We search 13 crystals that contain calcium for an elastic constant C33 of 116.80 GPa within 8.00 GPa, running SevenNet-l3i5 in SevenNet 0.13.0 on one candidate after another.

Earlier calculations give the formation energy of each candidate, as listed below.

| candidate | structure | formation energy (eV/atom) |
|---|---|---|
| Ca3La3Pb2 | R-3m | −0.389 |
| BaCaSn2O6 | P4/mmm | −2.123 |
| CaZnCdO3 | P3m1 | −1.698 |
| Sr2CaSn3O9 | P4/mmm | −2.136 |
| Ca2ZnCdS4 | P4/mmm | −1.271 |
| CaCuSe2 | P4/mmm | −0.893 |
| CaZnSn2O6 | R3 | −1.878 |
| SrCaCu2S4 | P4/mmm | −1.030 |
| CaZn2Ga2 | P4/nmm | −0.350 |
| Na2Ca6BiSbO12 | R-3 | −2.260 |
| CaAg2P2 | I4/mmm | −0.423 |
| Ca3TiAs2C | P-6m2 | −0.507 |
| CaSc2SnO6 | R-3 | −2.810 |

For crystals that contain calcium, earlier results link a higher formation energy to a lower elastic constant C33 in most cases, and the search follows this trend. The first candidate is Na2Ca6BiSbO12, with an elastic constant C33 of 189.20 GPa. To bring the value down, we pick a crystal with a higher formation energy, Ca2ZnCdS4 at −1.271 eV/atom. It gives 121.02 GPa. That value meets the target, which identifies this crystal and ends the search.